On the biaxial strain in the (001) plane required for a given strain normal to the plane of ZrN (rock salt)

Calculations with r2SCAN, performed in the unnamed code, are used to determine the biaxial strain in the (001) plane at which ZrN (rock salt) attains a strain normal to the plane of 1.39 %, to within 0.10 %. The set of settings at which calculations were possible is limited to -3, -1.5, +1.5 and +3 %.

The first calculation, at +1.5 %, gives −0.60 %.

At this stage the result is too low. It is known that a crystal that is stretched in a plane usually gets thinner across it, and the search therefore moves to −3 %. This setting gives 1.36 %. With this result inside the tolerance, the search is complete after two runs.